# Finding the strain along [1-100] under uniaxial stress that gives SiC (R3m) a chosen band gap

At which strain along [1-100] under uniaxial stress does the band gap of SiC (R3m) reach 2.127 eV, within 0.007 eV? This section answers the question with GFN1-xTB calculations in tblite. The crystal structures were relaxed beforehand with PBEsol, a different method from the one used for these calculations. Calculations are available at 0, +1.5, +3 and +4.5 % and at no other settings.

The first run, at 0 %, gives 2.177 eV. The first run was made at an extreme setting, and the result was above the target. This leaves settings on one side only. We therefore try +1.5 % next and obtain 2.128 eV. Since this is close enough to 2.127 eV, the search is complete.